At which biaxial strain in the (0001) plane does the strain normal to the plane of CdZnS2 (P3m1) come to -1.76 %, within 0.20 %? This was determined from PET-OMat-S+D3(BJ) calculations performed in UPET. Runs are available at -2.4, -1.2, +1.2 and +2.4 % and at no other settings.

We began at -1.2 %, which yielded 0.88 %. The value obtained so far was too high. Since a crystal that is stretched in a plane usually gets thinner across it, the next run used +2.4 %, which gave -1.76 %. With this value inside the tolerance, the search was concluded.